The target is a surface energy of 1.484 J/m² for ZnSiN2 (P3m1), within 0.020 J/m², and the variable to adjust is the thickness of a film with (11-20) faces. Each run was a calculation with PET-MAD-S 1.6 in UPET 0.3.1. Only a fixed set of settings was available for the calculations, namely 4.6, 7.7, 10.7 and 13.8 Å, so the answer has to be one of these.

I started at 10.7 Å, which gives 1.138 J/m². The result is too low, and a second point is needed to know which way to go. At 13.8 Å the value is 1.107 J/m². Going the other way, to 7.7 Å, gives 1.223 J/m². The change was in the right direction but too small, so a run was made further along at 4.6 Å, giving 1.496 J/m². This lies close enough to the target of 1.484 J/m², and the search was therefore stopped after four runs.